The aim is to find the biaxial strain in the (001) plane at which the volume per atom of ZnCu2GeTe4 (I-4) comes to 26.76 Å³, within 0.03 Å³, using PBEsol calculations in the unnamed plane-wave code. The accessible settings are limited to -1.6, -0.8, 0, +0.8 and +1.6 %, and no intermediate values can be run.

A first run at 0 % yields 26.57 Å³.
Because stretching a crystal usually gives it more volume, a value that is too low indicates which side to search next. The choice is +0.8 %, giving 26.75 Å³.
This is within the tolerance of the target, and the search ends.